Matching a set band gap within a group of crystals of space group Pm that contain arsenic

Search over 12 crystals of space group Pm that contain arsenic for a band gap of 0.444 eV within 0.070 eV. Method: r2SCAN in GPAW, one candidate per run.

Candidates with their known mean atomic mass:

| candidate | mean atomic mass (u) |
|---|---|
| Al5Ga3Sb4As4 | 70.68 |
| Al2Ga2Sb3As | 79.20 |
| TaNbAs2 | 105.92 |
| Cs3RbAs4O8 | 56.99 |
| Al4Sb2AsP | 57.17 |
| Ta2NbAsC2 | 92.29 |
| In4Sb2AsP | 101.09 |
| Al6As5P | 47.29 |
| Ga2InAs3 | 79.84 |
| AlIn5SbAs5 | 91.45 |
| Al3GaInAs5 | 64.01 |
| Ga4Sb2AsP | 78.54 |

Earlier results for crystals of space group Pm that contain arsenic show that those with a higher mean atomic mass mostly have a smaller band gap. This guides the choice.

1. Start with In4Sb2AsP: 0.000 eV.
2. Too low. Next is AlIn5SbAs5, whose mean atomic mass is lower (91.45 u). Result: 0.250 eV.
3. A linear estimate places the target near a mean atomic mass of 83.97 u. Of the remaining candidates, Ga2InAs3 (79.84 u) is closest and yields 0.445 eV.

This crystal is therefore the answer, found after three runs.